**Setting the volume per atom of HfW (CsCl type) by biaxial strain in the (110) plane**

We looked for the biaxial strain in the (110) plane that brings the volume per atom of HfW (CsCl type) to 18.115 Å³ (tolerance 0.020 Å³), calculating with PET-OMAD-S in UPET 0.3.1. Only 0, +0.8, +1.6 and +2.4 % can be used as settings for the runs.

The run at 0 % comes out at 17.904 Å³. At this stage the value is too low. Given that stretching a crystal usually gives it more volume, the next setting is +1.6 %, at 18.103 Å³. Close enough to 18.115 Å³, so the search is complete.